Using Quantum ESPRESSO with PBEsol, we searched for the pressure that brought the mean nearest-neighbour distance of TiO2 (I4_1/amd) to 1.9168 Å, within a tolerance of 0.0009 Å. Only the settings 0, 2.5, 5 and 7.5 GPa were available for the calculations.

A first calculation was performed at 0 GPa and yielded 1.9294 Å. The next step followed from the fact that pressure usually brings the atoms closer together. Given that the value so far was too high, 2.5 GPa was evaluated and produced 1.9227 Å. A linear estimate from the last two runs placed the target near 4.7 GPa. The run at 5 GPa, the closest available setting, yielded 1.9165 Å. The result was accordingly accepted as matching the target of 1.9168 Å, and the search was stopped.

Each run reported above appears in the table below, listed in the order in which it was made.

| pressure (GPa) | mean nearest-neighbour distance (Å) |
|---|---|
| 0 | 1.9294 |
| 2.5 | 1.9227 |
| 5 | 1.9165 |